The aim was to find which of 14 point defects in crystals that contain antimony had a maximum gap near the Fermi level of 0.51 eV, within 0.04 eV. The maximum gap near the Fermi level was calculated with PBEsol in the unnamed code, one candidate at a time. Before the search, the distance to the site's neighbours of each candidate was known from earlier calculations. The values were these.

| candidate | crystal structure | defect | mean distance to neighbours (Å) |
|---|---|---|---|
| Al2GaInSbAs3 | P1 | 16.7% Ge | 2.46 |
| GaAlSb2 | I-42d | B-doped, cell of 40 atoms | 2.34 |
| Al3Sb2As | P3m1 | 12.5% Te | 2.75 |
| La3SbO3 | C2/m | 16.7% Ge | 3.75 |
| ScSbO4 | I-4 | Cd-doped, cell of 48 atoms | 2.12 |
| AlGa2SbP2 | Imm2 | Ge-doped, −2.25% biaxial strain in the (001) plane, cell of 30 atoms | 2.51 |
| Al3Ga2Sb5 | C2 | Cd-doped, cell of 30 atoms | 2.75 |
| YPtSb | half-Heusler | Co-doped, cell of 48 atoms | 2.74 |
| Al3Ga4Sb7 | Cm | Te-doped, cell of 42 atoms | 2.76 |
| Tl2BiSbTe4 | P-1 | Zn-doped, cell of 32 atoms | 3.14 |
| Al3In3SbAs3P2 | P31m | Sn-doped, cell of 36 atoms | 2.70 |
| GeSb2Te4 | – | Bi-doped, sheet, cell of 28 atoms | 3.11 |
| Al2SbAs | R3m | Zn-doped, cell of 32 atoms | 2.52 |
| NbSbO4 | Pna2_1 | 12.5% Sn | 2.19 |

Since earlier results for point defects in crystals that contain antimony had mostly paired a larger distance to the site's neighbours with a smaller maximum gap near the Fermi level, this relation was used to pick the next candidate.

The first candidate was Bi-doped GeSb2Te4, with a maximum gap near the Fermi level of 0.32 eV.

This was too low, so a crystal with a smaller distance to the site's neighbours came next: Te-doped Al3Ga4Sb7, with 2.76 Å. It gave 0.46 eV.

Following a straight line through the two latest results, the target lay at a distance to the site's neighbours of about 2.63 Å. Sn-doped Al3In3SbAs3P2, at 2.70 Å, was the nearest of those left and gave 0.54 eV.

This was the crystal that had been looked for, and the search ended.